**Search among crystals of three elements for a target Young's modulus**

This entry searches 10 crystals of three elements for one with a Young's modulus of 108.5 GPa, within 8.0 GPa. Candidates are calculated one by one with revPBE+D3(BJ) in CP2K.

Known mean nearest-neighbour distance, taken from earlier calculations, per candidate:

```
candidate                   mean nearest-neighbour distance (Å)
MgCdO2 (P4/mmm)                                          2.2765
ZnSnP2 (I-42d)                                           2.3946
Cd4TeSe3 (P-43m)                                         2.6696
Cd2TeSe (P-4m2)                                          2.6962
AlInO3 (R32)                                             1.9760
InAlSb2 (P-4m2)                                          2.6974
TlPbBr3 (cubic perovskite)                               3.1717
B3SbAs2 (Imm2)                                           2.0794
RbPbBr3 (cubic perovskite)                               3.2096
AlBSb2 (P-4m2)                                           2.4038
```

For crystals of three elements, earlier results indicate that the Young's modulus is mostly lower where the mean nearest-neighbour distance is larger. The search uses this to decide which candidate to try.

1. The search starts with Cd4TeSe3. The result is 29.9 GPa.
2. That is too low. So the next candidate has a smaller mean nearest-neighbour distance: MgCdO2, with 2.2765 Å. It gives 187.7 GPa.
3. The last two results, joined by a straight line, point to a mean nearest-neighbour distance of about 2.4738 Å. AlBSb2, at 2.4038 Å, is the closest left. It gives 114.6 GPa.

That matches 108.5 GPa. Search done after three runs.